For AlB3N4 (P3m1) we search for the biaxial strain in the (11-20) plane that gives a density of 3.26 g/cm³ within 0.01 g/cm³. Each run is a PBE calculation in GPAW. Only -2, -1, 0, +1 and +2 % are available as settings for a run.

Our first setting is 0 %. It gives 3.37 g/cm³. Our last value was too high, and since stretching a crystal usually lowers its density, we know where to look next. The run at +1 % gives 3.31 g/cm³. A straight line through the last two runs reaches the target at about +1.8 %. The nearest setting we can use is +2 %, and it gives 3.26 g/cm³. That is within the tolerance, so the search ends here.

All runs from the steps above are gathered here in order of execution.

| strain (%) | density (g/cm³) |
|---|---|
| 0 | 3.37 |
| 1 | 3.31 |
| 2 | 3.26 |